To find an electron affinity of 4.44 eV within 0.04 eV among 9 films with (010) faces, the candidates are calculated one by one with PBEsol+D3 in GPAW. The structures were taken from an earlier relaxation with PBE.

The table below lists the band gap of every candidate, taken from earlier calculations.

```
candidate         crystal structure    film  band gap (eV)
CaMgC4(010)                      Cm   3.7 Å            3.2
LiBC5(010)                     Amm2   7.6 Å            0.6
Sb4Te3Se3(010)                 C2/m   4.1 Å            1.5
AlGa3As2P2(010)                  Cm   4.0 Å            1.9
GaIn2AsP2(010)                 Imm2   8.3 Å            0.9
Ga2Te3(010)                      Cc   6.4 Å            0.5
Zn3CdHg2Se6(010)                 Cm   6.3 Å            1.3
GaIn4As5(010)                  Imm2  10.8 Å            0.6
SnSiO4(010)                    Cmmm  13.0 Å            1.4
```

Among films with (010) faces, a larger band gap mostly goes with a smaller value of electron affinity, according to earlier results. The search makes use of this. For Sb4Te3Se3(010), the first candidate, the calculation gives 3.29 eV. Too low a value calls for a smaller band gap, so Ga2Te3(010) (0.5 eV) follows. It gives 4.47 eV. This crystal fulfils the condition, which concludes the search.